Searching crystals of four elements for a wanted mean nearest-neighbour distance

The task is to find, among 17 crystals of four elements, a crystal with a mean nearest-neighbour distance of 2.614 Å give or take 0.030 Å. We work through the candidates one by one, using rev-vdW-DF2 in VASP. For every candidate, the mean atomic mass is known in advance and listed below.

| candidate | structure | mean atomic mass (u) |
|---|---|---|
| PbAs2Se5C | P3m1 | 84.88 |
| NbW2MoS8 | Pmm2 | 67.75 |
| NbPtTe2Se2 | P2/m | 116.85 |
| ZrWTe3Se | P3m1 | 122.81 |
| Al2B4SbN5 | Amm2 | 24.08 |
| Cu2SnPbTe5 | P3m1 | 121.22 |
| PdPtSe2S2 | P-1 | 87.26 |
| MgGe2SnO4 | Cm | 44.03 |
| Si5SnPbC5 | P3m1 | 43.87 |
| GePbI2Cl2 | R-3m | 100.75 |
| GaTlBr2Cl2 | C2/m | 84.14 |
| PtReSnS6 | P3m1 | 76.93 |
| Sn4Te2Se3S3 | Pm | 88.59 |
| TiWSe2S2 | P3m1 | 75.63 |
| W3MoTe6Se2 | Pm | 130.92 |
| AlIr3Pb2I2 | Imm2 | 158.98 |
| MnBeAsCl | Cm | 43.58 |

Earlier results for crystals of four elements show that those with a higher mean atomic mass mostly have a larger mean nearest-neighbour distance as well. We use this to guide the choice among the candidates.

The search opens with PbAs2Se5C, whose calculated mean nearest-neighbour distance is 2.652 Å.

Too high. The next candidate should have a lower mean atomic mass, so we pick PtReSnS6, with 76.93 u, and get 2.462 Å.

We are too low, which points to a crystal with a higher mean atomic mass. With 84.14 u, GaTlBr2Cl2 fits, and it gives 2.598 Å.

This crystal matches the target of 2.614 Å, so the search ends after three runs.